For Li4TiNb3 (Im-3m), which biaxial strain in the (111) plane gives a volume per atom of 14.03 Å³, within 0.03 Å³? We answer this with calculations in GPAW, using LDA. Runs are possible at -3, -2, -1 and 0 % and at no other settings.

The first run, at -3 %, gives 13.88 Å³. The current value is too low. It is known that stretching a crystal usually gives it more volume, so the appropriate next step is -2 %, for which the value is 14.03 Å³. The value lies inside the tolerance, so the search finishes with two runs.